SiC (P-6m2): which thickness of a film with (11-20) faces gives a mean nearest-neighbour distance of 1.684 Å, to within 0.002 Å? Calculations with PET-OMat-S in UPET should answer this. We are restricted to 6.2, 7.7, 9.3 and 10.8 Å. Any other setting cannot be run.

The first calculation, at 10.8 Å, comes out at 1.723 Å.

An end setting was used first and its value is too high. Only one side is left to search, and 7.7 Å comes next, with 1.702 Å.

Not there yet, though the trend is right. The run at 6.2 Å gives 1.685 Å.

Target reached: 6.2 Å gives 1.685 Å. Search finished after three runs.